Selecting from crystals of four elements by volume per atom

This search covers 12 crystals of four elements. We seek a volume per atom of 26.90 Å³ within 0.30 Å³. Each candidate is calculated in turn with Stillinger-Weber in LAMMPS. The table lists the mean atomic mass of each candidate, which is already known.

```
candidate           mean atomic mass (u)
Cd3Hg2Se2S3 (R3m)                   99.3
Cd2HgTe2Se (P3m1)                  126.6
Cd7HgTe2S6 (P3m1)                   89.7
CdHg4Te4S (Cm)                     145.7
Zn8Te4Se3S (I-4m2)                  81.4
CdHg2SeS2 (Cmc2_1)                 109.4
Zn6Hg2SeS7 (P3m1)                   68.6
Zn4TeSe2S (I-4)                     72.4
ZnCdTeSe (Ima2)                     96.1
ZnCd2SeS2 (Imm2)                    72.2
Cd3Hg2Te4S (Cm)                    128.1
ZnCd4Te4Se (R3m)                   110.4
```

Among crystals of four elements, those with a higher mean atomic mass mostly have a larger volume per atom, according to earlier results. The search uses this trend.

1. A first calculation, for ZnCdTeSe, gives 28.04 Å³.
2. Since the value is too high, we try Cd7HgTe2S6. Its mean atomic mass of 89.7 u is lower. The result is 26.91 Å³.

The tolerance is met. The search is complete after two runs.